The goal is to find the pressure at which the lattice parameter a for Cd3SnTe2S2 (P4/mmm) comes to 4.0787 Å, within 0.0020 Å. I ran PBEsol calculations in the unnamed plane-wave code at several settings. We can only run at 0, 0.5, 1 and 2 GPa, which means the closest match among those is the best we can report.

The first setting tried is 2 GPa, which gives 4.0495 Å. As the value is too low and pressure usually shortens the lattice parameters, the search shifts to 1 GPa. That run gave 4.0681 Å. The linear estimate from the last two runs is about 0.43 GPa. I used the nearest available setting, 0.5 GPa, and got 4.0778 Å. That sits within the tolerance of the target, so no further runs are needed. Total: three runs.